The task is to find, among 16 films that contain magnesium, one whose ionisation energy is 4.80 eV within 0.09 eV. The ionisation energy comes from PBE calculations in VASP 6.6.1, run for one candidate at a time. Earlier calculations already provide the band gap of all candidates:

| candidate | crystal structure | film | band gap (eV) |
|---|---|---|---|
| MgZn3Te2S2(11-20) | P3m1 | 6.3 Å | 2.10 |
| MgPbSeS(11-20) | R3m | 6.1 Å | 0.82 |
| BaMg2Sb2(10-11) | P-3m1 | 14.9 Å | 0.79 |
| MgAl2C2(10-11) | P-3m1 | 7.9 Å | 1.43 |
| MgSiO3(001) | Pnma | 7.2 Å | 3.24 |
| Mg3ZnO4(100) | I4/mmm | 8.5 Å | 2.31 |
| Mg2ZnCdO4(010) | Cm | 8.4 Å | 1.62 |
| Ca2MgZn3Sb4(10-11) | – | 14 Å, Mg at the surface | 0.46 |
| Mg5Te3Se2(100) | C2/m | 18.3 Å | 1.12 |
| Mg5ZnO6(10-10) | P31m | 14.9 Å | 2.74 |
| MgZn4Te5(11-20) | R3m | 8.8 Å | 1.84 |
| MgTiCu2O4(010) | C2/m | 4.6 Å | 0.21 |
| MgSnAs2(11-20) | R3m | 4.3 Å | 1.26 |
| Mg2TeSe(001) | – | 12 Å, Se at the surface | 1.05 |
| SrMgO2(001) | Pnma | 17.1 Å | 2.70 |
| MgCd4Se5(11-20) | R3m | 4.4 Å | 2.06 |

The choice follows a trend seen in earlier results for films that contain magnesium: those with a larger band gap mostly have a higher ionisation energy as well.

The search begins with Mg5Te3Se2(100), which gives 5.10 eV. Too high. The next candidate is BaMg2Sb2(10-11), whose band gap is smaller at 0.79 eV, and it gives 4.59 eV. Drawing a straight line through the last two results gives a band gap of roughly 0.93 eV. The closest remaining match is MgPbSeS(11-20) at 0.82 eV, with a result of 4.57 eV. Against the rule of thumb, MgPbSeS(11-20) took the value further from the target. Clearly the band gap does not decide everything, and the search continues. Since the value falls short, a candidate with a larger band gap comes next. That is Mg2TeSe(001) (1.05 eV), which gives 4.85 eV. That matches the target within the tolerance, so the search stops with this crystal.